Finding the pressure that gives Ge2Sn4Te3Se3 (P2/m) a chosen mean nearest-neighbour distance

The task here is to find the pressure that brings the mean nearest-neighbour distance of Ge2Sn4Te3Se3 (P2/m) to 2.98 Å, with a tolerance of 0.01 Å. The answer comes from calculations with PET-OMat-S using UPET. Calculations are available only at the following settings: 0, 1, 2 and 4 GPa.

At 0 GPa, the first calculation gives 3.00 Å. The value so far is too high. Since pressure usually brings the atoms closer together, the next setting should lie on the side this indicates, so we try 1 GPa. It gives 2.97 Å. With this, the target of 2.98 Å is met within the tolerance, and the search is complete. Interpolated between the runs, the value would equal 2.98 Å at about 0.67 GPa.